### Which of the crystals that contain aluminium has the effective electron mass I want?

Among 12 crystals that contain aluminium, I looked for an effective electron mass of 0.15 mₑ to within 0.02 mₑ, calculating one candidate at a time with PBEsol in VASP.

The table below lists the band gap for every candidate, taken from earlier calculations.

```
candidate       structure  band gap (eV)
Al2Ga2SbAs2P         Ama2          0.657
Sc3AlN4             P-43m          2.455
Al3B4N7               R3m          2.882
SrCa3Al6O13           R3m          3.696
AlIn2AsP2            Imm2          0.986
Sc5Al3N8             R-3m          0.327
AlInS3               C2/m          1.007
Al3InSb2As2         P-4m2          0.820
AlGaIn2O6           P-3m1          1.678
Al4In6SbAs8P           P1          0.405
Sr3TaAl3Si2O14       P321          4.640
AlInO3                R-3          2.578
```

For crystals that contain aluminium, earlier results show a clear tendency: a larger band gap mostly comes with a larger effective electron mass. I let this guide the choice. The search opens with SrCa3Al6O13, whose effective electron mass turns out to be 0.45 mₑ. Since the value is too high, I chose Sc3AlN4, with a band gap of 2.455 eV, which is smaller. The result is 0.48 mₑ. Against the rule of thumb, the result for Sc3AlN4 drifted away from the target. The band gap alone does not decide, and I went on. Since the value is too high, I chose Al2Ga2SbAs2P, with a band gap of 0.657 eV, which is smaller. The result is 0.14 mₑ. So this is the crystal the search was meant to find.